Finding a crystal with a target band gap among crystals of four elements

Among 15 crystals of four elements, we search for one with a band gap of 3.37 eV, within 0.10 eV, calculating each candidate in turn with WC in Quantum ESPRESSO. We take the structures as relaxed with PBE and do not relax them again.

The following table gives the known mean atomic mass of each candidate.

```
candidate   structure  mean atomic mass (u)
SrLi2Nb2O7     I4/mmm                 33.28
Ba2HfTiO6        Amm2                 59.70
SrHfAl2O6        Imm2                 41.61
Ba2ScNbO6       Fm-3m                 50.85
K2Li3GaO4      P2_1/c                 23.27
YIr2ReSi2        Cmmm                119.29
Sr2RuS2O2        Imm2                 53.20
Sc8AlGaN10       R-3m                 29.82
YOs2ReSi2        Cmmm                118.62
BaCaRe2H18      P-3m1                 25.82
NiPd2IrGe2      P-4m2                101.50
Zn2SiGeN4        P2_1                 35.94
BaCaZr2O6      P4/mmm                 45.59
BaCaTi2O6        Imm2                 36.91
ScAl2BSb4        P3m1                 74.60
```

Earlier results for crystals of four elements show that those with a higher mean atomic mass mostly have a smaller band gap. This trend guides the choice of candidates.

The first candidate is Ba2ScNbO6, and its band gap comes out at 2.65 eV.

Since the value lies below the target, we choose BaCaTi2O6 for its lower mean atomic mass, 36.91 u. Its result is 2.48 eV.

Against expectation, BaCaTi2O6 takes the result further from the target. The mean atomic mass clearly does not settle everything, and the search goes on. To raise the value, we try K2Li3GaO4, with a mean atomic mass of 23.27 u, which is lower. It returns 3.36 eV.

That matches the target of 3.37 eV, and the search ends after three runs.